Using SevenNet-0 in SevenNet 0.13.0, the transverse speed of sound of 10 crystals that contain lutetium is calculated one candidate at a time until one lies within 0.08 km/s of 1.31 km/s.

Earlier calculations give the mean nearest-neighbour distance for every candidate, as shown in the following table.

```
candidate	structure	mean nearest-neighbour distance (Å)
LuScSi2O7	C2/c	1.7337
LuScSi2O7	C2	1.7353
LaLu5Al2O12	Cm	1.9797
Lu2HfSiO7	Cm	1.8543
LuAlO3	R3m	1.9375
Lu5Sc3Te	P-62m	3.1542
LuScPCl	R3m	2.6492
LuScAlInO6	R3	2.0114
Lu2NbVO8	I-4	1.9050
LuScTe2	R-3m	2.9571
```

Earlier results for crystals that contain lutetium show that those with a larger mean nearest-neighbour distance mostly have a lower transverse speed of sound. This trend guides the choice of candidates.

The search begins with LaLu5Al2O12. Its transverse speed of sound is 2.71 km/s. This lies above the target. With its larger mean nearest-neighbour distance of 2.9571 Å, LuScTe2 is calculated next and gives 1.61 km/s. The result exceeds the target. The next candidate therefore has a larger mean nearest-neighbour distance: Lu5Sc3Te (3.1542 Å), which gives 1.31 km/s. The crystal matches the target value 1.31 km/s within the tolerance, which ends the search.